**The biaxial strain in the (001) plane at which Cd2HgS3 (I-4m2) reaches the target volume per atom**

At which biaxial strain in the (001) plane does the volume per atom of Cd2HgS3 (I-4m2) reach 25.05 Å³, within 0.02 Å³? Calculations with PBEsol in SIESTA 5.4.2 are used to find out. The accessible settings are limited to -2, -1, 0, +1 and +2 %.

At 0 %, the starting point, the result is 25.16 Å³. So far the result is too high. It is known that stretching a crystal usually gives it more volume. The search therefore moves to -1 %, which gives 25.04 Å³. With the target at 25.05 Å³, the result falls within the tolerance. The search therefore stops.